Finding the share of Mo replaced by Cr that gives WMoN2 (R3) a chosen lattice parameter c

Using the unnamed code with r2SCAN, runs at several values of the share of Mo replaced by Cr are made until the lattice parameter c of WMoN2 (R3) is within 0.0400 Å of 16.3255 Å. Runs are available only at the following settings: 0, 33.3, 66.7 and 100 %.

The search starts at 66.7 %, which gives 16.6211 Å.

That is too high. One run does not show which way to go, so a second run follows at 0 %. It gives 17.1779 Å.

Since the result moved away from the target, the next run is made at 100 %, on the opposite side. It yields 16.3112 Å.

The result lies within the tolerance, and the search is finished.

An interpolation between the runs puts the point of exactly 16.3255 Å at about 98.5 %.

Here is the full list of runs, kept in the order in which they were made.

\begin{tabular}{lr}
\hline
share replaced (\%) & c (Å) \\
\hline
66.7 & 16.6211 \\
0 & 17.1779 \\
100 & 16.3112 \\
\hline
\end{tabular}